We sought, among 12 silver-doped crystals that contain platinum, a crystal with a change in volume per atom of -0.39 %, within 0.09 %. The change in volume per atom was calculated for one candidate at a time with EAM in LAMMPS 22 Jul 2025.

The following table lists, for each candidate, the distance to the site's neighbours established in earlier calculations.

| candidate | crystal structure | defect | mean distance to neighbours (Å) |
|---|---|---|---|
| Fe6PdPt | P4/mmm | Ag-doped, cell of 32 atoms | 2.648 |
| CuPt | R-3m | Ag-doped, cell of 32 atoms | 2.655 |
| Al4CuPt | P4/mmm | Ag-doped, cell of 24 atoms | 2.642 |
| Au3Pt5 | I4/mmm | Ag-doped, cell of 32 atoms | 2.812 |
| FePt3 | P4/mmm | Ag-doped, cell of 32 atoms | 2.720 |
| Pt | fcc | Ag-doped, cell of 27 atoms | 2.785 |
| MgPd2Pt5 | I4/mmm | Ag-doped, cell of 32 atoms | 2.769 |
| Ti2PdPt9 | P4/mmm | Ag-doped, cell of 24 atoms | 2.807 |
| FeCoNiPt | Pmmm | Ag-doped, cell of 32 atoms | 2.639 |
| AuPt3 | Cmmm | Ag-doped, cell of 32 atoms | 2.797 |
| FeNi6Pt | Fm-3m | Ag-doped, cell of 32 atoms | 2.550 |
| AuPt7 | Fm-3m | Ag-doped, cell of 32 atoms | 2.805 |

Earlier results for silver-doped crystals that contain platinum show that those with a larger distance to the site's neighbours mostly have a smaller change in volume per atom, and this trend was used to guide the choice of candidates.

1. We began with Ag-doped MgPd2Pt5, obtaining a change in volume per atom of 0.16 %.
2. Being above the target, this result points to a larger distance to the site's neighbours. Ag-doped Au3Pt5, with 2.812 Å, was therefore calculated next and gives -0.35 %.

This crystal is therefore the one sought, and the search ends here.